The question is which of 10 crystals that contain gallium has an estimated Vickers hardness of 4.9 GPa, within 0.1 GPa. To answer it, the estimated Vickers hardness is calculated with PET-OMat-S in UPET, one candidate after the other.

Earlier calculations give the formation energy for every candidate, as shown in the table.

| candidate | structure | formation energy (eV/atom) |
|---|---|---|
| Ga2In2Sb3As | Pmm2 | -0.137 |
| Al2Ga2Sb3As | Cm | -0.201 |
| AlGa2BN4 | P-42m | -0.731 |
| Al4Ga2Sb3As3 | Pm | -0.251 |
| Ga8SbAs2P5 | R3m | -0.329 |
| GaAlAs2 | Pmn2_1 | -0.402 |
| Al2Ga2SbAsP2 | C2 | -0.370 |
| GaIn2SbP2 | Imm2 | -0.211 |
| Al3GaSbAs3 | Amm2 | -0.333 |
| Ga2InAsN2 | P3m1 | -0.092 |

Within crystals that contain gallium, those with a higher formation energy have mostly shown a lower estimated Vickers hardness in earlier results, and this guides the search.

The first candidate is Al3GaSbAs3, and its estimated Vickers hardness comes out as 5.3 GPa. Too high. A higher formation energy should help, so Al4Ga2Sb3As3 (-0.251 eV/atom) comes next and yields 4.8 GPa. That matches the target of 4.9 GPa, so this is the crystal that was sought.